The task is to find the share of O replaced by N at which HfSn3O8 (C2/m) has a lattice parameter a of 9.674 Å, within 0.010 Å. The runs use SevenNet-0+D3(BJ) in SevenNet. The set of possible settings is fixed. It consists of 0, 4.17, 6.25 and 12.5 %.

Start at 4.17 %. Result: 9.636 Å. The result is below the target. To find the direction, a second run is made at 6.25 %. Result: 9.653 Å. The last step went the right way but not far enough. The next run is at 12.5 %, further on. It gives 9.709 Å. The target of 9.674 Å sits between two neighbouring settings, 6.25 % and 12.5 %. Neither result is within the tolerance. The best available choice is 6.25 %, which gives 9.653 Å. A linear estimate places the target at about 8.6 %.